# Finding the biaxial strain in the (0001) plane that gives ZrSiC2 (P3m1) a chosen mean nearest-neighbour distance

For ZrSiC2 (P3m1), a mean nearest-neighbour distance of 1.968 Å is targeted, with a tolerance of 0.001 Å. The biaxial strain in the (0001) plane is varied, and each setting is calculated with PBEsol in GPAW 26.7.0. Each calculation must use one of the settings -1.5, -0.75, 0, +0.75 and +1.5 %. Settings outside this list are not available.

The search begins at 0 %, which gives 1.963 Å. The value obtained so far was too low. It is known that stretching a crystal usually moves its atoms apart. The next run therefore used +1.5 %, on the side this points to. It gave 1.968 Å. With this result, the target of 1.968 Å is met within the tolerance. The search is complete.